Using PBE in SIESTA 5.4.2, we search for the pressure that gives GaN (zinc blende) a mean nearest-neighbour distance of 1.9744 Å, within 0.0010 Å. The choice is limited to 0, 1.5, 3 and 4.5 GPa, because runs were possible only at these settings.

The first run, at 3 GPa, gives 1.9653 Å.

Up to this point the value was too low. It is known that pressure usually brings the atoms closer together, so the search moved to 1.5 GPa and obtained 1.9707 Å.

A linear estimate based on the last two runs points to about 0.5 GPa. We therefore run at 0 GPa, the closest available setting, and obtain 1.9767 Å.

The search ended without a match. Between the adjacent settings 0 GPa and 1.5 GPa the result passes 1.9744 Å, but neither setting is within the tolerance. The best is 0 GPa, with 1.9767 Å, and a straight line between the two points reaches the target at about 0.6 GPa.